Search over biaxial strain in its plane for ZrSeS (single layer), target minimum direct gap 2.331 eV within 0.007 eV, using HSE06@PBE in GPAW 26.7.0. All structures had been relaxed with r2SCAN before these calculations. Choice of setting is restricted to -1.5, 0, +1.5 and +3 %.

Beginning at +1.5 %: 2.432 eV.

Above target, direction unknown. Second run at 0 %: 2.387 eV.

By a linear estimate the target lies at about -1.9 %. Next run at -1.5 %, the nearest setting: 2.335 eV.

The target of 2.331 eV is met within tolerance, so the search stops here.